Dependence of the volume per atom of PbTiO3 (I4/m) on biaxial strain in the (001) plane

This experiment determines, with PET-MAD-S 1.6 in UPET 0.3.1, the biaxial strain in the (001) plane at which PbTiO3 (I4/m) has a volume per atom within 0.020 Å³ of 14.819 Å³. The protocol allows calculations at 0, +0.75, +1.5 and +2.25 % and at no intermediate or further settings.

Run 1, at +1.5 %, gives 14.997 Å³. The current result is too high. It is known that stretching a crystal usually gives it more volume, so the search moves to +0.75 %, where the value is 14.831 Å³. With this result inside the tolerance, the search is concluded.